Which of 11 crystals that contain indium has an effective hole mass of 0.8 mₑ, within 0.1 mₑ? To answer this, PBEsol calculations in VASP were run for one candidate at a time.

Each candidate's band gap, as obtained in earlier calculations, is given in the following table.

| candidate | band gap (eV) |
|---|---|
| YScInN3 (I4mm) | 0.56 |
| LiInH2F2 (R3m) | 1.95 |
| In3SbO6 (R3) | 1.32 |
| YInCO (P6_3mc) | 1.13 |
| Y2AlGa3In2O12 (R3) | 2.62 |
| AlInCdSe4 (I-4) | 1.40 |
| Lu3Al4InO12 (R3) | 3.23 |
| GaInBN3 (Imm2) | 1.05 |
| Al5InAs2P4 (P1) | 1.34 |
| Y4InN5 (Immm) | 0.66 |
| ScAl2GaIn2N6 (Cm) | 1.60 |

Earlier data on crystals that contain indium linked a larger band gap with a larger effective hole mass in most cases. This relation, limited to crystals that contain indium, directed the search.

First, Lu3Al4InO12 was calculated. Its effective hole mass came out as 2.0 mₑ. Above target, so the search moved to a smaller band gap: LiInH2F2 (1.95 eV) gave 0.8 mₑ. LiInH2F2 met the target with 0.8 mₑ, after two runs.